The question is what biaxial strain in the (100) plane brings the volume per atom of Si2GeO6 (C222) to 15.07 Å³, give or take 0.05 Å³. It is settled by PBE calculations in CP2K. Runs are possible only at -3, -1.5, 0, +1.5 and +3 %.

A first run is made at 0 %. It gives 14.84 Å³.

+1.5 % is tried next because the value so far is too low and stretching a crystal usually gives it more volume. The result is 15.06 Å³.

The result is within the tolerance. The search is complete after two runs.